**Search over biaxial strain in the plane normal to [001] for a chosen minimum direct gap of BN (P6_3/mmc)**

At which biaxial strain in the plane normal to [001] does the minimum direct gap of BN (P6_3/mmc) come to 5.17 eV, within 0.03 eV? This was answered with r2SCAN+rVV10 calculations in the unnamed plane-wave code. Runs were possible only at -4.4, -3.02, 0 and +2.4 %.

The first run, at -4.4 %, gave 5.54 eV.

The search opened at an extreme setting. The value there exceeded the target, so the next run moved inward to -3.02 %, which yielded 5.43 eV.

From a straight line through the last two points, the target lay at about +0.2 %. A run at the nearest available setting, 0 %, returned 5.18 eV.

As this lay within the tolerance, the search stopped here, having used three runs.